The task is to find, among 12 crystals of space group C2/m, a crystal whose maximum zone-centre phonon frequency without LO shift is 1007.0 cm⁻¹ within 40.0 cm⁻¹. I run r2SCAN+D3(BJ) in the unnamed code for one candidate after another.

The following table gives the known mean atomic mass of every candidate.

| candidate | mean atomic mass (u) |
|---|---|
| BiS2 | 91.0 |
| In2Ge2O7 | 44.3 |
| KHf2BiO6 | 70.1 |
| As2Te3 | 106.5 |
| BiI | 167.9 |
| CaMgH4O4 | 13.2 |
| GaSe | 74.3 |
| Si3CO8 | 18.7 |
| SbBr3O | 75.5 |
| PS2 | 31.7 |
| BiBr | 144.4 |
| BiCl | 122.2 |

To pick candidates, I rely on what earlier results show for crystals of space group C2/m: those with a higher mean atomic mass mostly have a lower maximum zone-centre phonon frequency without LO shift.

My first calculation is for KHf2BiO6, which gives 776.8 cm⁻¹. Too low. The next candidate should have a lower mean atomic mass, so I pick In2Ge2O7 (44.3 u), which gives 1026.4 cm⁻¹. It matches the target of 1007.0 cm⁻¹ within the tolerance, so this is the crystal I was looking for.